### Screening crystals of space group Pnma for a chosen band gap

One at a time, 13 crystals of space group Pnma are calculated with HSE06@PBE in GPAW until one has a band gap of 4.516 eV, within 0.200 eV. The structures were relaxed beforehand with PBE. The table lists the known mean atomic mass of every candidate.

```
candidate	mean atomic mass (u)
CaCO3	20.02
CsSrBr3	92.05
Sr2Si	67.78
SrSnS3	60.50
BaI2	130.38
BiSbSe3	113.53
CaZrO3	35.86
InBiO3	74.36
Sr2WO5	54.88
BaBr2	99.05
SrHfO3	62.82
TlAgTe	146.62
BiF3	66.49
```

Earlier results for crystals of space group Pnma show that those with a higher mean atomic mass mostly have lower values of band gap. This guides the choice.

First comes CaCO3, which gives 6.929 eV. This is above the target. A candidate with a higher mean atomic mass should help, and SrSnS3 has one, at 60.50 u. Its result is 1.371 eV. The last two results, joined by a straight line, suggest a mean atomic mass of about 37.59 u. Among the rest, CaZrO3 (35.86 u) is nearest. It gives 5.939 eV. A straight line through the last two results puts the target at a mean atomic mass of about 43.54 u. Of the crystals left, Sr2WO5 comes nearest (54.88 u), and it gives 4.553 eV. The search therefore ends here with the crystal sought.